Out of 15 crystals of two elements, one is sought whose Young's modulus equals 168.7 GPa within 9.0 GPa. The Young's modulus is computed candidate by candidate with PBEsol in VASP.

The table below lists the volume per atom for each candidate. These values come from earlier calculations.

```
candidate   structure  volume per atom (Å³)
Ga2Te5           I4/m                 30.13
MgZr3      Cu3Au type                 21.60
Ru3W       Cu3Au type                 13.91
TiO2           P2_1/c                  9.56
ZrV3            Fm-3m                 14.99
Si3C             Cmcm                 14.68
Mg3Sb      Cu3Au type                 22.34
Hf3Ge           Pm-3n                 19.29
Pt3Ge      Cu3Au type                 15.00
NiPd3      Cu3Au type                 13.62
HgS            P6_3mc                 25.54
Fe3Sb      Cu3Au type                 13.31
CdAu             Pmma                 18.24
NiCu7           Fm-3m                 11.19
HfNi             Cmcm                 15.63
```

For crystals of two elements, the Young's modulus has mostly decreased as the volume per atom increased in earlier results. The choice of the next candidate follows this pattern.

The search starts with Ga2Te5, which gives 46.2 GPa. The result is below the target. Moving to a smaller volume per atom leads to Mg3Sb, whose volume per atom is 22.34 Å³. The calculation gives 47.9 GPa. The value falls short of the target, so the search moves to a smaller volume per atom. The next candidate, HfNi, has 15.63 Å³. It yields 96.3 GPa. The target lies above this value. The next crystal should have a smaller volume per atom, and Fe3Sb, at 13.31 Å³, is chosen. Its result is 122.5 GPa. This result is too low. A crystal with a smaller volume per atom is taken next. This is NiCu7, with a volume per atom of 11.19 Å³, and it gives 171.5 GPa. With this result the sought crystal is found. The search is complete.